Calculations with PET-MAD-S 1.6 in UPET were used to find the share of Se replaced by Te at which PdBiSe (P2_13) has a volume per atom of 25.43 Å³, within 0.10 Å³. Runs can be performed at 0, 25, 50, 75 and 100 %, and at no other setting.

The initial run at 25 % resulted in 23.65 Å³. Since one run alone gives no direction and the value was too low, a second run followed at 50 %. It yielded 24.26 Å³. Drawing a straight line through the last two results gives about 98 % for the target. The closest setting available, 100 %, gave 25.42 Å³. This meets the tolerance. In total, the search required three runs.